# Selecting from point defects in crystals that contain oxygen by gap between filled and empty levels

Which of 11 point defects in crystals that contain oxygen has a gap between filled and empty levels of 6.27 eV? A deviation of up to 0.20 eV is accepted. The gap between filled and empty levels is computed with r2SCAN in VASP, for one crystal after another.

The table below gives the known change in volume per atom of each candidate. The values are taken from earlier calculations.

```
candidate  crystal structure                      defect  change in volume (%)
SiO2                P4_12_12   C-doped, cell of 48 atoms                −6.032
GaInO3                   R32  Zn-doped, cell of 40 atoms                −1.114
YAlO3                    R32                     8.33% N                 1.161
NaTlO2                  R-3m  Cl-doped, cell of 28 atoms                 5.749
MgScGaO4                 R3m  Ag-doped, cell of 28 atoms                 2.367
Zr3TiO8                I-42m  Hf-doped, cell of 24 atoms                −0.459
CsClO3                   R3m  Se-doped, cell of 35 atoms                 0.878
ScPO4               I4_1/amd  Si-doped, cell of 36 atoms                 0.964
La2O3                  P-3m1   Y-doped, cell of 30 atoms                −1.468
AlGa2InO6                 R3  Si-doped, cell of 40 atoms                 0.116
Ba2HfTiO6              Fm-3m  Zr-doped, cell of 40 atoms                 0.371
```

Among point defects in crystals that contain oxygen, a larger change in volume per atom mostly goes with a smaller gap between filled and empty levels. The search uses this to choose the next candidate.

The search starts with Se-doped CsClO3. The result is 1.13 eV. Since the value is too low, the next crystal needs a smaller change in volume per atom. C-doped SiO2 has a change in volume per atom of −6.032 %. Its calculated value is 6.31 eV. The target of 6.27 eV is met by this crystal. The search stops after two runs.